Determination of the pressure at which Ni4GeSn (P-6m2) attains a target lattice parameter a

It was to be determined at which pressure the lattice parameter a of Ni4GeSn (P-6m2) comes to 4.0745 Å within 0.0030 Å. Calculations were performed with UPET at the PET-OMAD-S level. Runs are available at 0, 2.5, 5 and 7.5 GPa only.

The first run, at 5 GPa, gave 4.0800 Å.

A value that is too high has been obtained up to this point. Since pressure usually shortens the lattice parameters, the setting 7.5 GPa is selected next, and the result is 4.0653 Å. The search is ended without a suitable setting. For the neighbouring settings 5 GPa and 7.5 GPa, results on either side of 4.0745 Å were obtained, and neither lies within the tolerance. The nearest result, 4.0800 Å, was given by 5 GPa. Linear interpolation between the two places the target at about 5.9 GPa.